Among 12 crystals that contain lead, the task is to find a crystal whose shear modulus is 28 GPa to within 2 GPa. The shear modulus is calculated with PBE, in VASP 6.6.1, candidate by candidate.

Earlier calculations give the following mean nearest-neighbour distance for each candidate.

\begin{tabular}{lr}
\hline
candidate & mean nearest-neighbour distance (Å) \\
\hline
SnPbO3 (cubic perovskite) & 2.23 \\
SiPbC2 (R3m) & 1.98 \\
MoPb2 (P6\_222) & 2.99 \\
YPbPTe (P4/mmm) & 3.06 \\
ZrSnPb2O6 (P4/mmm) & 2.24 \\
SrTi2PbO6 (I4mm) & 2.03 \\
Ba2TiPbO6 (Amm2) & 2.14 \\
YPbPO (P4/mmm) & 2.75 \\
CsPbBr2Cl (P4/mmm) & 3.18 \\
BaZr2PbO6 (P4/mmm) & 2.27 \\
Sr2HfPbO6 (Fm-3m) & 2.25 \\
CaTi2PbO6 (Pmm2) & 1.97 \\
\hline
\end{tabular}

The choice is guided by earlier results for crystals that contain lead: where the mean nearest-neighbour distance is larger, the shear modulus is mostly lower.

The first candidate is CsPbBr2Cl, with a shear modulus of 8 GPa. The result falls short, so a smaller mean nearest-neighbour distance is tried: YPbPO, at 2.75 Å, gives 41 GPa. Drawing a straight line through the last two points gives a mean nearest-neighbour distance of roughly 2.92 Å. Nearest among the rest is MoPb2 (2.99 Å), yielding 38 GPa. That is too high. The next candidate has a larger mean nearest-neighbour distance: YPbPTe (3.06 Å), which gives 34 GPa. Search closed without a match. On the results so far and the rule guiding the search, the wanted crystal should have a mean nearest-neighbour distance between 3.06 Å and 3.18 Å, but none of the untried candidates falls within that range. The nearest result was that of YPbPTe, at 34 GPa.